### Finding the biaxial strain in the (100) plane that gives SiSe2 (Ibam) a chosen density

In this part I wanted to find out at which biaxial strain in the (100) plane the density of SiSe2 (Ibam) reaches 3.809 g/cm³, within 0.010 g/cm³. To answer this I ran calculations with rev-vdW-DF2 in VASP. I could only run the calculations at -1.5, 0, +1.5 and +3 %.

My first run, at 0 %, gave 3.723 g/cm³. The value so far was too low. Since stretching a crystal usually lowers its density, I moved to -1.5 %, which gave 3.803 g/cm³. The result is within the tolerance, which ended the search after two runs.